Which of the crystals that contain strontium has the elastic constant C13 we want

Which of these 11 crystals that contain strontium has an elastic constant C13 of 9 GPa, give or take 2 GPa? We go through them one by one, computing the elastic constant C13 with PET-MAD-S 1.6 in UPET 0.3.1.

The earlier calculations give us the mean nearest-neighbour distance of every candidate, as the table shows:

| candidate | structure | mean nearest-neighbour distance (Å) |
|---|---|---|
| SrTa3C6 | R3m | 1.720 |
| Sr2NF | R-3m | 2.622 |
| SrMg2N2 | P-3m1 | 2.280 |
| Sr2AsH | P4/mmm | 2.709 |
| K5Sr2Sb3 | I4/mmm | 3.547 |
| Sr3Sc2S6 | I4/mmm | 2.580 |
| KSr2AsBr2 | P-6m2 | 3.206 |
| SrCdSbF | P4/nmm | 2.726 |
| Na2SrSnS4 | I-42m | 2.567 |
| SrHfCl2 | P-3m1 | 2.820 |
| Sr2BiH | P4/mmm | 2.845 |

Earlier results for crystals that contain strontium show that a larger mean nearest-neighbour distance mostly goes with a lower elastic constant C13, and we use that to pick the next candidate.

1. We start with Sr2NF, and its elastic constant C13 comes out as 25 GPa.
2. The result is too high, so a crystal with a larger mean nearest-neighbour distance comes next: Sr2BiH, with a mean nearest-neighbour distance of 2.845 Å. It gives 12 GPa.
3. We're above the target, so we pick KSr2AsBr2, whose mean nearest-neighbour distance of 3.206 Å is larger. That gives 16 GPa.
4. Contrary to the rule of thumb, KSr2AsBr2 ends up further from the target. Clearly more than the mean nearest-neighbour distance matters, but the search continues. We're above the target, so we pick K5Sr2Sb3, whose mean nearest-neighbour distance of 3.547 Å is larger. That gives 10 GPa.

So the search stops here, since this crystal is the one we were after, found after four runs.